## Screening of crystals of two elements for a target bulk modulus

The task is to find, among 10 crystals of two elements, one whose bulk modulus equals 78 GPa within 6 GPa. Each candidate is calculated in turn with VASP 6.6.1 at the PBE+rVV10L level. Values of the mean nearest-neighbour distance are available for all candidates from earlier calculations. They are set out in the following table.

```
candidate,mean nearest-neighbour distance (Å)
InAs (zinc blende),2.67
MoSe2 (R3m),2.54
GaN (zinc blende),1.96
SnP (rock salt),2.78
GaP (zinc blende),2.37
SnC (zinc blende),2.20
ScN (rock salt),2.25
SnC (wurtzite),2.20
SnC (rock salt),2.39
TiN (rock salt),2.12
```

Earlier results for crystals of two elements show that a larger mean nearest-neighbour distance mostly goes with a lower bulk modulus. This is used to guide the choice of candidates.

1. The first crystal calculated is MoSe2, with a bulk modulus of 42 GPa.
2. As the value lies below the target, GaP is selected, having a smaller mean nearest-neighbour distance of 2.37 Å. It gives 80 GPa.

The search is ended here, since this crystal is the one sought. It was found after two runs.